# The biaxial strain in the (010) plane at which Mo2Se3S (Imm2) attains a chosen mean nearest-neighbour distance

Using VASP with rev-vdW-DF2, we looked for the biaxial strain in the (010) plane at which Mo2Se3S (Imm2) attains a mean nearest-neighbour distance of 2.508 Å, accepting results within 0.001 Å. Runs are available at -1, 0, +1 and +2 % and at no other settings.

A first run at 0 % returns 2.495 Å. The value so far is too low. Since stretching a crystal usually moves its atoms apart, the next run moved to +1 %, which gave 2.501 Å.

The linear estimate based on the last two runs is about +2.2 %. Running at +2 %, the nearest setting on offer, gives 2.508 Å. That result lies within the tolerance, and no further runs were needed. The search took three runs in total.